This section searches for the pressure at which Si2GeO6 (C222) has a volume per atom of 13.034 Å³, within 0.070 Å³. The runs use LDA in CP2K. At present, the runs are limited to 0, 3, 6, 9 and 12 GPa.

A first calculation at 0 GPa yields 14.074 Å³. So far the result is too high, and pressure lowers the volume per atom. This points to 3 GPa as the next setting. It gives 13.717 Å³. Following a straight line through the last two points, the target should be reached near 8.7 GPa. At 9 GPa, the closest available setting, the result is 13.034 Å³. This is within the tolerance, so the search ends here.